## Pressure and the mean nearest-neighbour distance of Fe2CoNi3Pt2 (Pmmm)

Calculations with SevenNet-0 in SevenNet show at which pressure the mean nearest-neighbour distance of Fe2CoNi3Pt2 (Pmmm) comes to 2.495 Å, within 0.004 Å. The available settings are 0, 4, 8 and 16 GPa. No others can be used.

At 0 GPa, the first run yields 2.575 Å. The value so far is too high. It is known that pressure usually brings the atoms closer together. The next run therefore used 8 GPa and gave 2.531 Å.

The last two runs suggest, on a straight line, about 14.5 GPa. So the next run is at 16 GPa, the nearest setting. It gives 2.498 Å. This is close enough to the target of 2.495 Å. The search stops here.